Search over pressure for a chosen lattice parameter c of LaCuS2 (P2_1/c)

The task is to find the pressure at which the lattice parameter c of LaCuS2 (P2_1/c) reaches 6.725 Å, within 0.010 Å. Calculations with PBEsol in CP2K answer this. Calculations are available only at 0, 4, 8 and 16 GPa.

At 0 GPa, the first run gives 6.896 Å. A result that is too high calls for a change of setting. The change is chosen because pressure usually shortens the lattice parameters. 8 GPa is taken next. It yields 6.720 Å. This is within the tolerance. The search ends here. By interpolation, the setting for exactly 6.725 Å is about 7.77 GPa.